## Dependence of the mean nearest-neighbour distance of Si4PbC5 (R3m) on biaxial strain in the (0001) plane, with a search for a set value

For Si4PbC5 (R3m), the biaxial strain in the (0001) plane is sought at which the mean nearest-neighbour distance comes to 1.905 Å, with a tolerance of 0.001 Å. Each run uses PET-OMat-S as implemented in UPET 0.3.1. The available runs are restricted to the settings -3.6, -2.4, -1.2 and 0 %.

The initial run is made at -2.4 % and gives 1.909 Å.

As the current value is too high and stretching a crystal usually moves its atoms apart, the search moves to -3.6 %. The result there is 1.905 Å. With this result the target of 1.905 Å is met within the tolerance, and the search ends.